One of 12 crystals of space group Cmmm is wanted whose net spin moment per atom is 0.518 μB within 0.050 μB. The net spin moment per atom comes from PBE runs in VASP 6.6.1, one crystal per run. Relaxation of the structures had been done earlier, with PBEsol.

The candidates and their densities of states near the Fermi level, as obtained in earlier calculations:

```
candidate	DOS within 0.2 eV of the Fermi level (states/eV per atom)
CoCu3	0.68
FeCo	0.86
Mn3Zn2Cd	0.84
TaCrO4	0.09
NbCrSe4	0.52
FeCuBr4	0.74
NbCrTe4	0.67
Co2NiPt	1.08
Cr4CN3	0.75
ZrFeH2	0.60
Fe2NiPt	0.62
NbCrS4	0.48
```

Among crystals of space group Cmmm, a higher density of states near the Fermi level has mostly gone with a larger net spin moment per atom in earlier results, and the search uses this.

1. First run: Fe2NiPt, giving 1.591 μB.
2. The value exceeds the target, so the next candidate has a lower density of states near the Fermi level. TaCrO4, at 0.09 states/eV per atom, gives 0.500 μB.

The target is met by TaCrO4, at 0.500 μB, found after two runs.